Matching a desired band gap within a set of crystals that contain barium

The task is to pick, from 16 crystals that contain barium, a crystal with a band gap of 2.201 eV within 0.100 eV. We calculate the band gap with r2SCAN+rVV10 in VASP, one candidate at a time. The crystal structures had been relaxed beforehand with r2SCAN. Below we list the mean atomic mass of all candidates, which is already known.

| candidate | structure | mean atomic mass (u) |
|---|---|---|
| Ba3MgNb2O9 | P-3m1 | 51 |
| BaSr2Sn3O9 | P4/mmm | 54 |
| Ba3ZrTi2O9 | Cmmm | 50 |
| BaTa2PbO6 | P4/mmm | 80 |
| BaAg2SnS4 | I222 | 75 |
| BaPb3 | R-3m | 190 |
| BaSr2Zr3O9 | P4/mmm | 49 |
| Ba2ZrTaO6 | P4/mmm | 64 |
| Ba2Li2CS | P-6m2 | 55 |
| BaSrTi2O6 | Fm-3m | 42 |
| BaAlGe | P-6m2 | 79 |
| BaZrO3 | cubic perovskite | 55 |
| Ba2ZrPbO6 | P4/mmm | 67 |
| Ba2NF | P-3m1 | 77 |
| BaAl2PbO6 | P4/mmm | 49 |
| Ba3Nb2SnO9 | P4/mmm | 57 |

For crystals that contain barium, a higher mean atomic mass mostly goes with a smaller band gap, as earlier results show. We use this to choose among the candidates.

For Ba3Nb2SnO9, the first candidate, the result is 0.000 eV. Since the result is too low, we move to BaSrTi2O6, whose mean atomic mass of 42 u is lower. Its result is 2.182 eV. It matches the target of 2.201 eV, and the search stops with this crystal.